The question is at which biaxial strain in the plane normal to [001] the volume per atom of ZrSi2 (Cmcm) reaches 16.51 Å³, within 0.05 Å³. Calculations with PBE in the unnamed code answer it. The permitted settings are -3.9, -1.21, -0.49 and 0 %. Runs at other settings are not possible.

The search starts at -3.9 %. The value there is 15.89 Å³. The value so far is too low. It is known that stretching a crystal usually gives it more volume. The next setting is chosen on the side this points to. That setting is -0.49 %. It gives 16.69 Å³.

A straight line through the two latest points reaches the target at roughly -1.26 %. The setting -1.21 % comes closest. The run there gives 16.51 Å³. This lies within the tolerance, and the search ends.